Goal: a minimum direct gap of 1.844 eV for Si2GeN4 (Imma), within 0.005 eV, by choosing the biaxial strain in the (001) plane. Method: PBEsol, run in VASP. Only the settings -1.6, -0.8, 0, +0.8 and +1.6 % are open to us.

The starting point is 0 %. There the value is 1.836 eV. Too low so far. We cannot yet tell which way to move. The second run, at +1.6 %, yields 1.800 eV.

We moved in the wrong direction. The next setting, −0.8 %, lies on the other side. The result is 1.859 eV. No available setting meets the target of 1.844 eV. The neighbours −0.8 % and 0 % bracket it. Both results miss by more than the tolerance. The nearer one is 0 %, at 1.836 eV. Between the two, a straight line crosses the target near −0.28 %.